# Band gap of ZnCdHgS3 (P3m1) as a function of shear strain between [1-100] and [11-20]

For ZnCdHgS3 (P3m1), the shear strain between [1-100] and [11-20] is sought that gives a band gap of 0.453 eV to within 0.008 eV. Each setting is evaluated with PBEsol in GPAW 26.7.0. Because the runs were restricted to 0, +2.25, +4.5 and +6.75 %, intermediate settings are not considered here.

The first run, at 0 %, gives 0.506 eV.

Because the opening run at the extreme end of the range already produced a value above the target, the search could move in one direction only. At +4.5 % the result was 0.428 eV.

The last two runs, joined by a straight line, point to roughly +3.1 %. Since +2.25 % is the nearest setting available, it is calculated next and gives 0.468 eV.

The target 0.453 eV falls between the results for +2.25 % and +4.5 %, which are adjacent settings. Both miss the tolerance. Closest: +2.25 %, at 0.468 eV. A straight line between the two results crosses the target near +3.1 %.